Calculations with PBE in VASP, made for one candidate at a time, are used to identify which of 10 crystals of space group P4_2/nmc has a formation energy of -0.78 eV/atom, within 0.04 eV/atom.

Values of the volume per atom, taken from earlier calculations, are shown for every candidate in the table.

| candidate | volume per atom (Å³) |
|---|---|
| ErFe4B4 | 9.67 |
| ZrCo4C4 | 8.87 |
| ErFe4C4 | 8.99 |
| TiSe2 | 21.55 |
| TmFe4C4 | 8.95 |
| ErMn4C4 | 9.21 |
| DyCo4B4 | 9.69 |
| TbFe4C4 | 9.10 |
| YCo4B4 | 9.70 |
| Li6CoO4 | 9.10 |

Previous results show a trend within crystals of space group P4_2/nmc: a larger volume per atom mostly goes with a lower formation energy. The search uses this to choose.

Calculation begins with ZrCo4C4, which gives 0.17 eV/atom. The value is above the target. Moving to a larger volume per atom, the search turns to DyCo4B4 (9.69 Å³), which gives -0.51 eV/atom. Joining the last two results by a straight line gives a volume per atom of roughly 10.02 Å³ for the target. With a volume per atom of 9.70 Å³, YCo4B4 is the closest of those left, and its result is -0.51 eV/atom. Since the result exceeds the target, the next candidate is TiSe2, with a larger volume per atom of 21.55 Å³. Its result is -0.76 eV/atom. In total four runs were needed to find the crystal that was looked for.